### Adjustment of strain along [100] under uniaxial stress to obtain a given uniaxial stress in NiGe (Pnma)

Calculations with PBEsol in Quantum ESPRESSO 7.5 are used to identify the strain along [100] under uniaxial stress that brings the uniaxial stress of NiGe (Pnma) to −1.242 GPa, within 0.200 GPa. For this purpose, computations are limited to the values -1.6, -0.8, +0.8 and +1.6 %.

The starting point is +1.6 %, which gives 2.257 GPa. The result so far is too high. The relation that more stretching needs more tensile stress determines the side on which the search continues, and the calculation at −0.8 % yields −1.255 GPa. The target is thereby reached within the tolerance, and the search closes after two runs.